### Finding the pressure that gives Au (fcc) a chosen mean nearest-neighbour distance

At which pressure does the mean nearest-neighbour distance of Au (fcc) reach 2.8485 Å, within 0.0020 Å? This section answers the question with PET-OMAD-S calculations in UPET. Keep in mind that the settings are fixed in advance. Only 0, 1.5, 3, 4.5 and 6 GPa can be used.

We start at 0 GPa. This gives 2.8826 Å. We know that pressure usually brings the atoms closer together. With the current value too high, this points to 1.5 GPa as the next setting, which gives 2.8735 Å. A straight line through the last two runs reaches the target at about 5.6 GPa. The nearest available setting is 6 GPa, which gives 2.8497 Å. This is within the tolerance, so the search ends after three runs.